I go through 13 crystals of space group Imm2 that contain nitrogen one by one, calculating the effective electron mass with PBEsol in Quantum ESPRESSO 7.5, until one is within 0.03 mₑ of 0.20 mₑ. For each candidate the band gap is already known from earlier calculations, as follows.

| candidate | band gap (eV) |
|---|---|
| YScInN3 | 1.124 |
| AlIn2N3 | 0.511 |
| Sc2AlGaInN5 | 1.408 |
| AlB2N3 | 2.877 |
| Sc3AlN4 | 0.797 |
| Al3AsPN | 0.406 |
| AlGa2P2N | 0.356 |
| Sc2AlIn2N5 | 1.437 |
| Sc2AlN3 | 2.300 |
| Al2Ga3N5 | 2.545 |
| Al5P4N | 0.426 |
| Al4GaP4N | 0.454 |
| NaNO2 | 2.386 |

My choice follows earlier results for crystals of space group Imm2 that contain nitrogen, in which a larger band gap mostly came with a larger effective electron mass.

1. I begin with Al3AsPN and get 0.15 mₑ.
2. That is below the target. I move to a larger band gap and take Al4GaP4N (0.454 eV), which gives 0.19 mₑ.

This is the crystal sought. Search finished after two runs.